The following question is considered: which of 12 crystals that contain gallium has a formation energy of -0.36 eV/atom, within 0.04 eV/atom? The formation energy is obtained with rev-vdW-DF2 in CP2K, one candidate after another. The table below lists the known mean atomic mass of each candidate.

```
candidate	structure	mean atomic mass (u)
LiGaSeS	I2_12_12_1	47
GaIn3Sb4	P-43m	113
GaIr3	Cu3Au type	162
Ga3GeSbSe7	P3m1	80
NbGaTe2Se2	P-6m2	96
YGaN2	R-3m	47
Li2GaRh	F-43m	47
TaGaCd2As4	Pmm2	97
Ga3InSb4	P-43m	101
ScAl4GaN6	Cm	26
GaPt2	P-62m	153
GaGe2SbTe5	R3m	108
```

Earlier results for crystals that contain gallium show that those with a higher mean atomic mass mostly have a higher formation energy. This is used to guide the choice of candidates.

A value of -1.48 eV/atom results for ScAl4GaN6, the first candidate. The value is too low. The next candidate is therefore GaIn3Sb4, whose mean atomic mass is higher, at 113 u, and for which -0.07 eV/atom is obtained. A linear estimate from the last two results puts the target at a mean atomic mass of about 95 u. The closest remaining candidate is NbGaTe2Se2 (96 u), for which -0.24 eV/atom is obtained. A straight line through the last two points meets the target at a mean atomic mass of about 84 u. The candidate nearest to this among those left is Ga3GeSbSe7 (80 u), which gives -0.37 eV/atom. This crystal is therefore the one that was sought, and the search ends.